Which of 13 crystals of space group R3m that contain phosphorus has a density of 4.7 g/cm³, within 0.1 g/cm³? To answer this, the density is calculated for one candidate at a time with PET-MAD-S 1.6 in UPET 0.3.1.

Known values of mean atomic mass for the candidates are as follows.

```
candidate   mean atomic mass (u)
InBPN                       42.7
Hg2PCl                     116.9
Sb2AsP                      87.4
GaIn6P7                     69.7
GaSiP                       42.9
Al4As2PN                    37.8
AlIn4Sb2P3                  82.3
AlInBiP                     95.4
In2AsP                      83.9
In2SbP                      95.6
Al4As3P                     45.5
In2BiP                     117.4
Ga7Sb2As4P                  75.9
```

Among crystals of space group R3m that contain phosphorus, a higher mean atomic mass has mostly gone with a higher density in earlier results, and the choice of candidates is guided by this.

First, In2SbP is calculated, giving a density of 5.3 g/cm³. The result is above the target, which points to a crystal with a lower mean atomic mass. AlIn4Sb2P3, whose mean atomic mass is 82.3 u, gives 4.9 g/cm³. On a straight line through the two latest results, the target corresponds to a mean atomic mass of about 75.6 u. Among the remaining candidates Ga7Sb2As4P is nearest, with 75.9 u. Its value is 5.2 g/cm³. The result for Ga7Sb2As4P moved away from the target, against the rule of thumb, so mean atomic mass is not all that counts. The search continues. Since the result exceeds the target, GaIn6P7 is chosen next for its lower mean atomic mass of 69.7 u. Its value is 4.6 g/cm³. Being within the tolerance, this crystal satisfies the search, and no further candidates are examined.